This search covers 14 crystals that contain oxygen and looks for a minimum direct gap of 3.7 eV within 0.1 eV, using PBE as implemented in GPAW 26.7.0 for one candidate after another.

For each candidate, the formation energy is known from earlier calculations and is given in the following table.

| candidate | structure | formation energy (eV/atom) |
|---|---|---|
| Si2GePbN4O2 | P1 | -0.711 |
| LaScO3 | P-3m1 | -3.280 |
| BaSrHfTiO6 | F-43m | -3.187 |
| NbCuO3 | R-3c | -1.889 |
| LiBiO2 | I4_1/amd | -1.347 |
| BaSn2PbO6 | I-42m | -1.761 |
| MgSi2GeO6 | R3 | -2.231 |
| MgZrO3 | I4/mcm | -2.771 |
| TiCO4 | Pmn2_1 | -1.443 |
| Ca2Ta2O7 | Fd-3m | -3.016 |
| CsLiTa2O6 | Fm-3m | -2.414 |
| ZrO2 | P2_1/c | -3.457 |
| SrCaO2 | P-6m2 | -2.677 |
| Cu3AgSO | R3m | -0.224 |

For crystals that contain oxygen, earlier results show a minimum direct gap that is mostly smaller where the formation energy is higher. We let this guide which candidate to try.

Our first calculation is for MgZrO3: 2.0 eV.

To bring the value up we choose a lower formation energy: ZrO2 has -3.457 eV/atom and gives 3.7 eV.

This is within the tolerance, so the search ends with this crystal after two runs.